The aim was to find the number of layers at which the minimum direct gap of InSe (C2/m) reached 1.306 eV, within 0.030 eV. Calculations with PBE+D3(BJ) in GPAW were used to answer this. Calculations could be carried out only at 1, 2, 3 and 4 layers.

Starting at 1 layer, the calculated value was 1.972 eV. A value that was too high came from the first run, which had used the setting at the end of the range. The search therefore continued with 2 layers on the only side left, and this run gave 1.641 eV.

The change was in the right direction but too small. A run further on, at 4 layers, gave 1.307 eV. This value was accepted as within the tolerance, which ended the search.

The table below lists every run described above, in the order in which it was carried out.

```json
[
  {"layers": 1, "minimum direct gap (eV)": 1.972},
  {"layers": 2, "minimum direct gap (eV)": 1.641},
  {"layers": 4, "minimum direct gap (eV)": 1.307}
]
```